Which of 10 crystals that contain cadmium has a minimum direct gap of 1.3 eV within 0.1 eV? Candidates are calculated one at a time with revTPSS in VASP. Before these calculations, all structures had been relaxed with PBEsol.

The mean atomic mass of each candidate is already known and is listed below.

```json
[
  {"candidate": "MgCdSe2", "structure": "P3m1", "mean atomic mass (u)": 73.66},
  {"candidate": "CdHgS2", "structure": "R3m", "mean atomic mass (u)": 94.28},
  {"candidate": "BaSrCdO3", "structure": "Imm2", "mean atomic mass (u)": 64.23},
  {"candidate": "ZnBe3Cd2Te3Se3", "structure": "P31m", "mean atomic mass (u)": 78.08},
  {"candidate": "Cd3HgTe3Se", "structure": "R3m", "mean atomic mass (u)": 124.95},
  {"candidate": "Cd2TeSe", "structure": "P-4m2", "mean atomic mass (u)": 107.85},
  {"candidate": "Cd3PbSe4", "structure": "R3m", "mean atomic mass (u)": 107.54},
  {"candidate": "Cd4Pb4SeS7", "structure": "Cm", "mean atomic mass (u)": 98.86},
  {"candidate": "Cd3PbTe4", "structure": "R3m", "mean atomic mass (u)": 131.85},
  {"candidate": "MgCdF4", "structure": "Cmmm", "mean atomic mass (u)": 35.45}
]
```

The choice of candidate follows a trend seen in earlier results for crystals that contain cadmium. There, a higher mean atomic mass mostly comes with a smaller minimum direct gap. Candidate 1: Cd2TeSe. Result: 0.7 eV. The last value is too low. Moving to a lower mean atomic mass, the next candidate is Cd4Pb4SeS7, with 98.86 u. It gives 1.8 eV. By a linear estimate from the last two results, the target lies at a mean atomic mass near 102.95 u. Cd3PbSe4, at 107.54 u, is the closest remaining candidate and gives 1.3 eV. This crystal meets the target of 1.3 eV within tolerance. The search ends after three runs.